The minimum direct gap of MgZn3O4 (Cm) is to be brought to 1.55 eV, within 0.01 eV, by varying the pressure. Each run is an LDA calculation in SIESTA 5.4.2. Runs are possible only at the following settings: 0, 2.5, 5 and 7.5 GPa.

First run: 5 GPa, giving 1.63 eV. Too high. With one run the direction is unknown, so a second run is made at 0 GPa. It gives 1.55 eV. The target 1.55 eV is met within the tolerance, and the search ends.